# Progress on finding a wanted ionisation energy among sheets that contain indium

We search 8 sheets that contain indium for one with an ionisation energy of 6.217 eV, within 0.070 eV, and calculate the ionisation energy with rSCAN in GPAW 26.7.0 for one candidate at a time. Before these calculations, r2SCAN relaxes all crystal structures.

The candidates and their band gaps, known from earlier calculations, appear in the table.

| candidate | band gap (eV) |
|---|---|
| InSe | 1.90 |
| InBr3 | 3.52 |
| InS | 2.18 |
| InCl3 | 4.54 |
| GaIn5Te3Se3 | 1.77 |
| In2SeS | 2.02 |
| In3TeSeS | 1.83 |
| InI3 | 2.20 |

The choice follows a trend from earlier results for sheets that contain indium: where the band gap is larger, the ionisation energy is mostly higher.

For InI3, the first candidate, we get 6.729 eV.

To bring the value down, we take GaIn5Te3Se3, a crystal with a smaller band gap of 1.77 eV. The result is 5.878 eV.

The linear estimate through the last two points is a band gap of 1.94 eV. The nearest candidate still open is InSe, with 1.90 eV. The result is 6.262 eV.

This crystal is the one the search looks for, so it ends here.